# Finding the biaxial strain in the (010) plane at which Si2N2O (Cmc2_1) reaches a target band gap

At what biaxial strain in the (010) plane does Si2N2O (Cmc2_1) reach a band gap of 5.09 eV, within 0.03 eV? Calculations with PBE in GPAW 26.7.0 can answer that, as follows. Of all the settings one might want, only -3.6, -2.4, -1.2 and 0 % can actually be computed.

The first run, at 0 %, gives 4.88 eV. At an end of the range, the first value was too low. There is nothing further out to try, so the search steps inward to -2.4 %, where the value is 5.29 eV. From a straight line through the two most recent results, the target should be at about -1.2 %. The run at -1.2 %, as close as possible to that, gives 5.09 eV. That counts as a match for the target, and the search is finished after three runs.